The share of S replaced by Se that brings the lattice parameter b of PbSnS2 (Pmm2) to 5.768 Å ± 0.010 Å is sought, using LDA in GPAW. The available settings are limited to 0, 25, 50, 75 and 100 %. No other values can be run.

Run 1 is at 75 %: 5.927 Å.

This is too high, and one run does not show which direction lowers it. A second run at 25 % gives 5.825 Å.

Continuing in the same direction to 0 % gives 5.771 Å.

With this result inside the tolerance, the search ends. It took three runs.

The table gives every run from the preceding steps, ordered as they were performed.

| share replaced (%) | b (Å) |
|---|---|
| 75 | 5.927 |
| 25 | 5.825 |
| 0 | 5.771 |